This search identifies, among 10 crystals of 5 elements, a crystal whose effective hole mass equals 0.64 mₑ within 0.04 mₑ, calculating one candidate at a time (PBEsol, the unnamed code).

The band gap of each candidate is known from earlier calculations, as listed below.

| candidate | structure | band gap (eV) |
|---|---|---|
| Al4Ga2Sb3AsP2 | Pm | 0.32 |
| Al2In2SbAsP2 | Pmm2 | 0.67 |
| Al2GaIn2B3P8 | Pm | 0.31 |
| Al2Ga3InAsN5 | P3 | 1.31 |
| Li2SeC2SN2 | Pm | 4.02 |
| Ag10P2S8ICl3 | Cm | 1.21 |
| MgZnSi2Sb2As2 | C2 | 0.38 |
| ZrHfSn2Pb4O12 | Amm2 | 2.31 |
| Y2Sc2Ga2InN7 | Imm2 | 1.06 |
| Al3GaSb2AsP | Pm | 0.75 |

For crystals of 5 elements, earlier results link a larger band gap mostly to a larger effective hole mass. This guides the selection. We start with Li2SeC2SN2, whose effective hole mass comes out as 1.27 mₑ. Too high. A smaller band gap is needed, so ZrHfSn2Pb4O12 (band gap 2.31 eV) is calculated, giving 0.64 mₑ. This crystal fulfils the requirement, and the search is complete after two runs.